For 9 crystals of space group I4_1/amd, the maximum zone-centre phonon frequency without LO shift is computed one by one with r2SCAN using the unnamed code, until a value of 553.97 cm⁻¹ within 10.00 cm⁻¹ is found.

The table below lists the candidates together with their mean nearest-neighbour distance, as obtained in earlier calculations.

```
candidate,mean nearest-neighbour distance (Å)
SnO2,2.0549
YVO4,1.8058
ScVO4,1.7729
LuPO4,1.6600
LiAlO2,1.8945
ZrSiO4,1.7089
LaVO4,1.8383
WPbO4,1.9081
CaAg2O2,2.1278
```

Earlier results for crystals of space group I4_1/amd show that a larger mean nearest-neighbour distance mostly goes with a lower maximum zone-centre phonon frequency without LO shift. This is used to guide the choice of candidates.

1. Starting with SnO2, the result is 748.36 cm⁻¹.
2. The value exceeds the target. Next, CaAg2O2 is chosen for its larger mean nearest-neighbour distance (2.1278 Å), and 558.72 cm⁻¹ is obtained.

This is the crystal that was sought, and the search ends after two runs.